What biaxial strain in its plane gives C (single layer) the mean nearest-neighbour distance we are after

The aim was a mean nearest-neighbour distance of 1.3986 Å for C (single layer), within 0.0010 Å, by adjusting the biaxial strain in its plane. All runs were LDA calculations in CP2K. The calculations can only be run at -1, -0.5, 0, +0.5 and +1 %.

Starting at 0 %, I obtained 1.4121 Å. So far the value had come out too high. As stretching a crystal usually moves its atoms apart, the sensible next step was -1 %, and that run gave 1.3980 Å. That falls within the tolerance, so no further runs were needed. Interpolating between the runs, exactly 1.3986 Å would be reached at about -0.957 %.